This search looks through 9 crystals of space group P-4m2 for a minimum direct gap of 0.991 eV, within 0.080 eV. I ran TASK calculations in VASP 6.6.1 for one candidate after another. The geometries come from a prior relaxation with r2SCAN.

I list the candidates with their mean atomic mass, which was available before the search.

| candidate | mean atomic mass (u) |
|---|---|
| ScGa5N6 | 40 |
| MgGeP2 | 40 |
| Al3CuP2Se2 | 46 |
| ScIn5N6 | 59 |
| ZnGeP2 | 50 |
| ScAl5N6 | 22 |
| AlGa2InAs4 | 73 |
| GaInP2 | 62 |
| CdGeP2 | 62 |

Earlier results for crystals of space group P-4m2 link the two properties: a higher mean atomic mass mostly means a smaller minimum direct gap. I pick the candidate accordingly.

I began with CdGeP2, whose minimum direct gap I calculated as 0.505 eV.

Since the value falls short of the target, I took ScIn5N6, whose mean atomic mass is lower at 59 u. The result was 0.947 eV.

That matches the target of 0.991 eV within the tolerance, so this is the crystal I was after.